The question was which of 11 crystals of space group I4/mmm would reach a density of 3.780 g/cm³, to within 0.100 g/cm³. To answer it, the density was calculated for one candidate after another with SevenNet-0, using SevenNet 0.13.0. The table below gives the mean atomic mass of every candidate, which was known before the search.

```
candidate,mean atomic mass (u)
MgZn2O3,33.84
Eu2ZnSe3,101.04
SrLi2Ta2O7,47.95
Li3AsO4,19.97
Sr2VO4,41.45
SrMg2Sn2S5,53.40
ZrCo2Si6,41.96
SrCo2P2,53.49
Ca3Ru2O7,36.20
Ba3V2O7,52.16
Bi2SO2,96.40
```

For crystals of space group I4/mmm, earlier results had shown that a higher mean atomic mass mostly went with a higher density. The next candidate was chosen with this in mind.

The first candidate was Bi2SO2, with a calculated density of 8.839 g/cm³. This was too high, so a crystal with a lower mean atomic mass was chosen next: Li3AsO4, whose mean atomic mass was 19.97 u. It gave 3.757 g/cm³. This was the crystal that was being looked for, so the search ended.